# Finding the biaxial strain in the (100) plane at which Na6BiSbO8 (P2) reaches the wanted volume per atom

The task was to find, by calculation with SevenNet-0 in SevenNet 0.13.0, the biaxial strain in the (100) plane at which Na6BiSbO8 (P2) has a volume per atom of 12.93 Å³ within 0.04 Å³. Keep in mind that we can run it at -4.5, -3, -1.5 and 0 %, and at no other setting.

Starting at −3 %, the result was 12.66 Å³. Up to now the value is too low. It is known that stretching a crystal usually gives it more volume. Following that, the search moves on to −1.5 %, where the result is 12.94 Å³. That meets the target within the tolerance, so there was no need to go further. In all, the search used two runs. Interpolating between the runs, exactly 12.93 Å³ would be reached at about −1.55 %.